The pressure of ZnO (wurtzite) as a function of uniaxial strain along x, with a search for a target value

I look for the uniaxial strain along x at which the pressure of ZnO (wurtzite) comes to 2.6 GPa, within 0.2 GPa, using PBEsol in the unnamed code. My calculations cover -3, -2.4, -1.8, -1.2 and -0.6 % and nothing else.

I start at -0.6 %, which gives 0.9 GPa. Because stretching a crystal lowers the pressure in it and the current value is too low, the next setting to try is -1.8 %. It gives 2.7 GPa. With this, the search is done. The result is within the tolerance, and it took two runs. An interpolation between runs puts exactly 2.6 GPa at about -1.733 %.